Target: a transverse strain of 0.289 % for Hf3CN2 (P-3m1), within 0.050 %. The setting to vary is the strain along [0001] under uniaxial stress. All runs use LDA in VASP 6.6.1. The search is limited to -2, -1, +1 and +2 %. Runs cannot be made at any other setting.

At +1 %, the first calculation gives −0.264 %. The value so far is too low. It is known that a crystal that is stretched in one direction usually shrinks across it. The next setting is therefore −2 %. It gives 0.547 %. A linear estimate from the last two runs points to about −1.0 %. The closest setting that can be used is −1 %. The result there is 0.277 %. The result meets the target of 0.289 % within the tolerance. The search stops after three runs.

The table lists all runs described above. They appear in the order they were made.

```json
[
  {"strain (%)": 1, "transverse strain (%)": -0.264},
  {"strain (%)": -2, "transverse strain (%)": 0.547},
  {"strain (%)": -1, "transverse strain (%)": 0.277}
]
```